**Finding the thickness of a film with (110) faces at which TiN (rock salt) reaches a target surface energy**

The aim is to find the thickness of a film with (110) faces at which TiN (rock salt) has a surface energy of 2.91 J/m², to within 0.01 J/m². I use r2SCAN in the unnamed plane-wave code. Runs are available at 4.5, 5.9, 7.4 and 8.9 Å and at no other settings.

I start at 4.5 Å and obtain 3.14 J/m². My first run used the setting at one end of the range, and its result came out too high. That leaves only settings on one side, so I ran 7.4 Å next, which gives 3.02 J/m². The last step went the right way but not far enough, so I go on to 8.9 Å. It gives 2.91 J/m². That meets the target: at 8.9 Å, the value is 2.91 J/m², after three runs.